## Matching a wanted lattice parameter a within crystals with the rock-salt structure

Which of 14 crystals with the rock-salt structure has a lattice parameter a of 5.006 Å, within 0.070 Å? The lattice parameter a is calculated for one candidate at a time with PBE+D3(BJ) in VASP 6.6.1. For all candidates, the mean atomic mass is available before the search begins. The values are as follows.

```
candidate  mean atomic mass (u)
BiSe                     143.98
InTe                     121.21
CaTe                      83.84
ZnSe                      72.18
AgI                      117.39
BiTe                     168.29
CdS                       72.23
LiCl                      21.20
CuSe                      71.26
InN                       64.41
GaTe                      98.66
ZnO                       40.69
RbCl                      60.46
MgTe                      75.95
```

Previous results for crystals with the rock-salt structure point to a common trend, in which candidates with a higher mean atomic mass mostly have a larger lattice parameter a. This trend is used to pick the next candidate. The search begins with AgI, which gives 6.029 Å. Since the value is too high, a candidate with a lower mean atomic mass is chosen next. This is InN, whose mean atomic mass is 64.41 u, and its result is 4.670 Å. From the last two points, a straight line predicts a mean atomic mass of roughly 77.51 u. The nearest remaining crystal is MgTe, with 75.95 u. It yields 5.874 Å. The last two results, joined by a straight line, meet the target at a mean atomic mass of about 67.63 u. Of the remaining crystals, CuSe (71.26 u) is closest. It gives 5.065 Å. With this result inside the tolerance, the crystal is identified, and the workflow stops after four runs.